Problem: at which biaxial strain in the (100) plane does the density of Ti7NiSi8 (Cm) reach 4.54 g/cm³, to within 0.01 g/cm³? This is answered by calculations with PBEsol in VASP 6.6.1. The available settings are -0.8, 0, +0.8 and +1.6 %. Runs cannot be performed anywhere else.

The first run, at 0 %, gives 4.50 g/cm³. So far the result is too low, and stretching a crystal usually lowers its density. This points to -0.8 %, where we obtain 4.54 g/cm³. This falls within the tolerance, which ends the search.